Which of the films that contain oxygen has the wanted electron affinity

The aim is to find, among 12 films that contain oxygen, a crystal whose electron affinity is 5.64 eV, to within 0.10 eV. Candidates are calculated one after the other using PBEsol in VASP. Earlier calculations already give the band gap for every candidate, as listed here.

| candidate | crystal structure | film | band gap (eV) |
|---|---|---|---|
| Gd2SeO2(101) | I4/mmm | 3.6 Å | 2.0 |
| Al2SiGeO7(010) | Cm | 11.8 Å | 2.9 |
| HfGeN2O(010) | Cc | 12.3 Å | 1.9 |
| La2YCu3O6(110) | C2/m | 7.2 Å | 2.3 |
| ZrTiO4(100) | C2/m | 15.2 Å | 1.9 |
| SnSiO4(010) | Cmmm | 9.7 Å | 1.3 |
| Y2O3(0001) | P-3m1 | 5.9 Å | 3.9 |
| TiSiO4(100) | Cmmm | 12.5 Å | 1.2 |
| TiO2(110) | I4_1/amd | 9.3 Å | 2.2 |
| TaNO(001) | P2_1/c | 5.1 Å | 1.9 |
| MgZnCd2O4(11-20) | P3m1 | 5.1 Å | 1.2 |
| Hf5Se2O8(100) | – | 12 Å, Se at the surface | 0.3 |

For films that contain oxygen, earlier results point to a simple pattern: the band gap and the electron affinity tend to move in opposite directions. A larger band gap mostly means a smaller electron affinity, and the choice follows from that.

The first crystal calculated is TiO2(110). Its electron affinity is 4.50 eV.

The value falls short, so the search turns to SnSiO4(010), whose band gap is smaller at 1.3 eV. Its result is 5.71 eV.

That matches 5.64 eV within the tolerance, so this crystal is the one sought, found after two runs.